# Tuning the transverse strain of Ni3Cu3Sn2 (Pm) by strain along [001] under uniaxial stress

Runs with PBEsol in VASP are used to find the strain along [001] under uniaxial stress at which Ni3Cu3Sn2 (Pm) reaches a transverse strain of -0.468 %. A deviation of up to 0.050 % is accepted. The settings available for runs are -1.5, -0.75, +0.75 and +1.5 %, and no others.

At +0.75 %, the first run yields -0.251 %.
So far the result is too high. Since a crystal that is stretched in one direction usually shrinks across it, the next run uses +1.5 %. The result is -0.502 %.
This is within the tolerance of the target, -0.468 %. The search ends here, after two runs.